**The maximum zone-centre phonon frequency without LO shift of crystals that contain bromine and the search for a given value**

Using PBE+D3(BJ) in VASP, I calculated the maximum zone-centre phonon frequency without LO shift for one candidate at a time, to find which of 14 crystals that contain bromine reaches 169.9 cm⁻¹ within 20.0 cm⁻¹. The table below lists the mean nearest-neighbour distance of each candidate, as known from earlier calculations.

| candidate | structure | mean nearest-neighbour distance (Å) |
|---|---|---|
| BiBr3 | C2/m | 2.8854 |
| Mg2AsBr | R3m | 2.5522 |
| CuBr | I4_1/amd | 2.2636 |
| CdGeBr6 | R3 | 2.5509 |
| BiBr3 | P-31m | 2.8875 |
| TiPBr | Pmmn | 2.4760 |
| BeBrCl | Ima2 | 2.0802 |
| BiSBr | Pnma | 2.7689 |
| BeIBr | Ima2 | 2.2656 |
| AgAsBr4 | C2/m | 2.6957 |
| Ga2PBr | R3m | 2.5006 |
| Ti2BrN2F | Pmm2 | 2.1035 |
| CaCdBr4 | P2/m | 2.8262 |
| LiAlBr4 | P-4m2 | 2.4853 |

In earlier results for crystals that contain bromine, the mean nearest-neighbour distances and maximum zone-centre phonon frequencies without LO shift mostly move in opposite directions, a larger mean nearest-neighbour distance going with a lower maximum zone-centre phonon frequency without LO shift. I used this when choosing among the candidates.

1. The first calculation, for Ti2BrN2F, gave 639.5 cm⁻¹.
2. As the value was too high, I moved to BiBr3 (P-31m), whose mean nearest-neighbour distance of 2.8875 Å is larger. It gave 164.9 cm⁻¹.

The search can stop here, as this crystal matches the target value, 169.9 cm⁻¹.